Films with (11-20) faces that contain sulfur with a given minimum direct gap

The search seeks, among 12 films with (11-20) faces that contain sulfur, one with a minimum direct gap of 1.48 eV to within 0.07 eV, calculating each candidate in turn with r2SCAN in the unnamed plane-wave code.

For each candidate, the mean nearest-neighbour distance from earlier calculations is as follows.

| candidate | crystal structure | film | mean nearest-neighbour distance (Å) |
|---|---|---|---|
| GeSnSeS(11-20) | R3m | 8.0 Å | 2.55 |
| MgZn4S5(11-20) | R3m | 3.9 Å | 2.26 |
| CdS(11-20) | wurtzite | 10.3 Å | 2.50 |
| GaInS3(11-20) | R3c | 12.7 Å | 2.29 |
| Zn4SeS3(11-20) | P3m1 | 7.7 Å | 2.29 |
| CaCu2S2(11-20) | P-3m1 | 7.7 Å | 2.37 |
| KBiS2(11-20) | R-3m | 10.4 Å | 2.81 |
| ScTlS2(11-20) | P6_3/mmc | 9.3 Å | 2.64 |
| Cd4TeS3(11-20) | R-3m | 7.8 Å | 2.59 |
| HgGeS(11-20) | P3m1 | 7.1 Å | 2.50 |
| MgZn4SeS4(11-20) | R3m | 7.7 Å | 2.30 |
| Zn3CdS4(11-20) | – | 8 Å, S at the surface | 2.31 |

For films with (11-20) faces that contain sulfur, earlier results indicate that the minimum direct gap mostly falls as the mean nearest-neighbour distance rises: a larger mean nearest-neighbour distance usually means a smaller minimum direct gap. This informs the selection.

Calculation begins with MgZn4S5(11-20), whose minimum direct gap is 3.56 eV. The value is too high. ScTlS2(11-20) is calculated next, because its mean nearest-neighbour distance of 2.64 Å is larger. The result is 1.68 eV. To lower the result, KBiS2(11-20), with a larger mean nearest-neighbour distance of 2.81 Å, is calculated next: 1.44 eV. This crystal meets the criterion, and the search concludes after three runs.